This section locates, by PBE calculations in VASP 6.6.1, the thickness of a film with (11-20) faces for which the work function of Nb2CN (R-3m) equals 3.68 eV within 0.01 eV. Calculations are available only at 4.7, 6.3, 7.9 and 9.5 Å.

At 4.7 Å, the first calculation yields 3.99 eV. Because the first run, at the end of the range, produced a value above the target, the search continued on the only side left. The run at 7.9 Å gave 3.71 eV. The change went the right way but fell short. Continuing to 9.5 Å gives 3.68 eV. With this, the search for 3.68 eV is complete after three runs.